The goal is to find, among 13 crystals that contain lead, one with a minimum direct gap of 0.699 eV to within 0.070 eV. We compute the minimum direct gap candidate by candidate, using PBE in VASP. Before any of these calculations, the crystal structures had been relaxed with PBEsol, which is another method. What we have to start with is the mean atomic mass of each one:

| candidate | structure | mean atomic mass (u) |
|---|---|---|
| HgPb5S6 | P-6m2 | 119.08 |
| Si2GePbO8 | C2 | 38.67 |
| PbSbS2Br | C2/m | 94.60 |
| ZrSnPb2O6 | P4/mmm | 72.03 |
| BaSrHfPbO6 | F-43m | 70.66 |
| Pb5Br8Cl2 | P4/n | 116.41 |
| WGe3Pb3O12 | R3 | 63.96 |
| CdPbTeS | P3m1 | 119.82 |
| PbTe | rock salt | 167.40 |
| MgZr2PbS6 | Pmm2 | 60.63 |
| PbZrO3 | I4/m | 69.28 |
| SiPbC2 | P3m1 | 64.83 |
| GePb4Te4Se | R3m | 149.08 |

So for crystals that contain lead, earlier results say the mean atomic mass and the minimum direct gap mostly move in opposite directions. A higher mean atomic mass tends to mean a smaller minimum direct gap, and we pick on that basis.

1. First up is WGe3Pb3O12, at 3.699 eV.
2. The result exceeds the target, and the search turns to a higher mean atomic mass. The choice is PbTe, at 167.40 u, which yields 0.702 eV.

Here we have it: this crystal is the one we wanted.